For MgGeN2 (R3m), the longitudinal speed of sound should come to 7.14 km/s, within 0.02 km/s. Calculations with PBEsol in Quantum ESPRESSO 7.5 determine the biaxial strain in the (0001) plane needed. Calculations are available only at the following settings: -1.5, -0.75, 0, +0.75 and +1.5 %.

Starting at 0 %, the run gives 7.31 km/s. The value is above the target, but the direction is not yet known, so we try -1.5 %. This gives 7.47 km/s. From the last two runs, a linear estimate gives about +1.59 %. The closest available setting, +1.5 %, yields 7.13 km/s. That falls within the tolerance, which ends the search. It took three runs in total.

For reference, the runs are repeated below in the sequence in which they were performed.

```
strain (%)  longitudinal speed of sound (km/s)
0                                         7.31
-1.5                                      7.47
1.5                                       7.13
```